**Search of crystals that contain tantalum for a wanted density of states near the Fermi level**

Among 13 crystals that contain tantalum, one with a density of states near the Fermi level of 0.693 states/eV per atom, within 0.020 states/eV per atom, was to be found. Candidates were calculated one at a time with r2SCAN in VASP. All structures used here had first been relaxed with PBEsol.

The mean atomic mass is already known for every candidate and is listed below:

| candidate | mean atomic mass (u) |
|---|---|
| TaNbCo2Ru2 (Imm2) | 98.98 |
| TaNbCN (Pm) | 74.97 |
| TaSeO (Pmn2_1) | 91.97 |
| Ta3NbC4 (I4/mmm) | 85.47 |
| TaW (CsCl type) | 182.39 |
| Zr2HfTaSi4 (Pmmm) | 81.78 |
| TaIr6SiGe (P-6) | 159.44 |
| TaCo2Ru (P4/mmm) | 99.97 |
| TaCrN2 (P3m1) | 65.24 |
| TiTaNb2Ru4 (Amm2) | 102.36 |
| TaCuSe3 (Amm2) | 96.28 |
| TaIrRuGe (P4mm) | 136.72 |
| TaMoCN (R3m) | 75.73 |

Earlier results for crystals that contain tantalum show that those with a higher mean atomic mass mostly have a higher density of states near the Fermi level, and this was used to guide the choice of candidates. The first calculation was done for TaIr6SiGe and gave a density of states near the Fermi level of 0.634 states/eV per atom. Too low, so the search moved to a higher mean atomic mass, choosing TaW at 182.39 u. It gave 0.692 states/eV per atom. The target of 0.693 states/eV per atom is met within the tolerance, so this crystal is the one that was sought.